# NaLi2Pb (Heusler): setting the lattice parameter a with the share of Pb replaced by Hg

Using PET-OMat-S in UPET 0.3.1, we look for the share of Pb replaced by Hg that brings the lattice parameter a of NaLi2Pb (Heusler) to 6.9088 Å, with a tolerance of 0.0060 Å. The available settings are limited to 0, 25, 75 and 100 %.

Starting at 75 %, the result is 6.9492 Å. Since the value is too high and one run shows no direction, we add a run at 0 %. It comes out at 7.0264 Å. The change took us further from the target, so the next setting is 100 %, on the opposite side. It yields 6.9112 Å. The result is close enough to the target, so we are done after three runs.